This search looks among 12 crystals that contain thallium for one with a mean nearest-neighbour distance of 2.156 Å, within 0.050 Å. Candidates are calculated one by one with PBE in ABINIT 10.8.3. For each candidate, the known mean atomic mass is shown in the table.

```
candidate,mean atomic mass (u)
TlO4F (F-43m),47.90
ScZnTlC2 (P-4m2),67.75
TlIO4 (F-43m),65.88
AlTlO2 (Fd-3m),65.84
LuTlS2 (R-3m),110.87
TlPbI3 (cubic perovskite),158.46
InTl2SbS4 (I-42m),96.70
LuTlSeS (R3m),122.60
TlBr (rock salt),142.14
TlCl (rock salt),119.91
TlClO4 (F-43m),50.64
TlI (rock salt),165.64
```

Earlier results for crystals that contain thallium show a trend. Those with a higher mean atomic mass mostly have a larger mean nearest-neighbour distance. We use this to guide the choice.

1. We start with LuTlS2, which gives 2.843 Å.
2. The value exceeds the target. AlTlO2, whose mean atomic mass is lower at 65.84 u, is calculated next. It gives 2.154 Å.

The value fits the target within the tolerance. The search ends after two runs.